Screening crystals that contain zinc for a chosen mean nearest-neighbour distance

Which of 9 crystals that contain zinc has a mean nearest-neighbour distance of 2.094 Å, within 0.020 Å? The mean nearest-neighbour distance is calculated with PBEsol in the unnamed plane-wave code, one candidate at a time.

For all candidates the mean atomic mass is known beforehand:

| candidate | mean atomic mass (u) |
|---|---|
| Zr3Zn2Ag3 (Pmm2) | 91.0 |
| Zn2Sn5O7 (C2/m) | 59.7 |
| Zn2CdHgS4 (R3m) | 71.5 |
| Zn2CdTe2O (Cm) | 85.7 |
| Zn3GeO4 (P4/mmm) | 41.6 |
| Zn2Cd5Se6S (R3m) | 85.6 |
| KZnInH6 (P-6m2) | 25.0 |
| Ba3ZnN2O (P4/mmm) | 74.5 |
| ZnCdSeS (Pmm2) | 72.2 |

Earlier results for crystals that contain zinc show that those with a higher mean atomic mass mostly have a larger mean nearest-neighbour distance. This guides the choice.

Calculated first, Zn2CdTe2O gives 2.242 Å. This is above the target. A candidate with a lower mean atomic mass should help, and Ba3ZnN2O has one, at 74.5 u. Its result is 2.265 Å. Moving to Ba3ZnN2O took the result away from the target, so the mean atomic mass is only a rough guide. The search goes on. Since the value is too high, we picked Zn2Sn5O7, which has a lower mean atomic mass of 59.7 u. The result is 2.096 Å. Being close enough to 2.094 Å, this crystal ends the search.